The aim here is to find the biaxial strain in its plane at which InSe (single layer) has an ionisation energy of 5.934 eV, give or take 0.010 eV. Each run uses PBE in VASP 6.6.1. For this, the options are -2, -1, 0, +1 and +2 %, with nothing outside that list.

At +2 %, the first result is 5.843 eV. Run one used an extreme setting, and its value was too low. That leaves settings on one side only, and 0 % comes next, giving 5.936 eV. That falls within tolerance, which finishes the search in two runs.